Which of 11 crystals that contain cobalt has a net spin moment per atom of 1.21 μB, within 0.05 μB? We calculate the net spin moment per atom for one candidate at a time, with PBEsol in VASP 6.6.1.

Earlier calculations give the volume per atom of each candidate. The table lists them.

```
candidate	volume per atom (Å³)
FeCoCuPd (Pmmm)	12.076
FeCoNi2 (F-43m)	10.681
ZnCoTe2 (P4/mmm)	19.989
GaCoCu2 (P4mm)	11.593
Sr2FeCoO6 (P4/mmm)	10.835
Al5Co2NiCu2 (P4mm)	12.003
Co3NiSn2 (Amm2)	13.312
CrAlCo2 (Heusler)	11.191
Mn3Ga2Co6Sn (P-3m1)	11.736
AlGaFe2Co4 (P4/mmm)	11.146
MnFe2Co2Ni7 (P-4m2)	10.653
```

The choice follows a trend from earlier results for crystals that contain cobalt: a larger volume per atom mostly comes with a smaller net spin moment per atom. The first candidate is Mn3Ga2Co6Sn. Its net spin moment per atom comes out as 1.10 μB. We need a higher value, so we move to a smaller volume per atom. AlGaFe2Co4 has 11.146 Å³ and gives 1.24 μB. That matches the target of 1.21 μB, and we stop here after two runs.